## Volume per atom of GaAs (zinc blende) as a function of share of Ga replaced by Al

The task is to find the share of Ga replaced by Al at which the volume per atom of GaAs (zinc blende) reaches 22.85 Å³, within 0.01 Å³. PBEsol calculations in the unnamed code provide the answer. We can run calculations only at 0, 25, 50, 75 and 100 %.

We start at 0 % and obtain 22.65 Å³.

The first run takes the outermost setting and undershoots the target. With settings available on one side only, 50 % comes next and produces 22.76 Å³.

The straight line through the two latest runs hits the target at about 91 %. We take 100 %, the nearest setting, and obtain 22.84 Å³.

This is close enough to 22.85 Å³ to meet the tolerance, so no further runs follow.